# Finding a crystal with a given maximum zone-centre phonon frequency without LO shift among crystals that contain palladium

The aim was to find, among 12 crystals that contain palladium, one whose maximum zone-centre phonon frequency without LO shift is 715 cm⁻¹ to within 9 cm⁻¹, calculating candidates one after another with r2SCAN in VASP. Earlier calculations give the bulk modulus of each candidate, listed below.

| candidate | bulk modulus (GPa) |
|---|---|
| Cu3Pd (Cu3Au type) | 166.95 |
| HgPd (P4/mmm) | 129.96 |
| Pd2Si (antifluorite) | 175.53 |
| PdTe (rock salt) | 102.81 |
| K2PdAs2 (Cmcm) | 23.36 |
| YInPd (half-Heusler) | 80.76 |
| InPd (CsCl type) | 132.99 |
| Al2Pd (antifluorite) | 121.44 |
| AuPd3 (Cu3Au type) | 178.34 |
| ZrPdSi (Pnma) | 171.74 |
| Ga2Pd (antifluorite) | 111.22 |
| CoPdO2 (R-3m) | 230.71 |

Earlier results for crystals that contain palladium show that those with a higher bulk modulus mostly have a higher maximum zone-centre phonon frequency without LO shift, which guides the choice among these candidates. We started with ZrPdSi, which gives 360 cm⁻¹. As this falls short of the target, we moved to CoPdO2, a crystal with a higher bulk modulus (230.71 GPa), which gives 714 cm⁻¹. With this the target of 715 cm⁻¹ is met within the tolerance, and this crystal is the answer.